We search 16 films with (010) faces for an ionisation energy of 5.25 eV, within 0.10 eV, calculating one candidate after another with LDA in Quantum ESPRESSO. Earlier calculations give the band gap of each candidate. The table below lists them.

| candidate | crystal structure | film | band gap (eV) |
|---|---|---|---|
| GaIn2AsP2(010) | Imm2 | 12.2 Å | 0.844 |
| SiSn(010) | Imm2 | 4.2 Å, H-capped | 0.561 |
| PdS2(010) | Pbca | 5.6 Å | 0.608 |
| Pt3Se4S2(010) | Cm | 3.7 Å | 0.199 |
| Hf3TiO8(010) | Immm | 10.0 Å | 2.223 |
| Li2TaNbN4(010) | C2/m | 6.1 Å | 1.494 |
| BaSrCuO3(010) | Imm2 | 8.0 Å | 0.764 |
| BaZn2As2(010) | Pnma | 8.4 Å | 0.677 |
| ZnCd2Te2S(010) | Imm2 | 6.5 Å | 0.834 |
| Sr3Ca2O5(010) | C2/m | 7.0 Å | 2.073 |
| Al2Ga2InAs5(010) | Imm2 | 4.0 Å | 1.362 |
| V2Mn2O7(010) | C2/m | 4.3 Å | 0.174 |
| KNO3(010) | Pnma | 7.9 Å | 2.368 |
| Zn3SeS2(010) | Cc | 5.7 Å | 2.097 |
| La2S3(010) | Pnma | 6.1 Å | 1.713 |
| Sb4Te3S3(010) | C2/m | 8.1 Å | 0.753 |

For films with (010) faces, earlier results point to a pattern: when the band gap is larger, the ionisation energy is mostly higher as well. We choose candidates with that in mind. We start with KNO3(010): 6.38 eV. Since that is too high, we choose Li2TaNbN4(010), with a smaller band gap of 1.494 eV, and obtain 4.74 eV. From the last two results, a straight line gives a band gap of about 1.766 eV. Closest among the rest is La2S3(010) at 1.713 eV, which gives 5.18 eV. That matches the target 5.25 eV within the tolerance, so this is the crystal we wanted.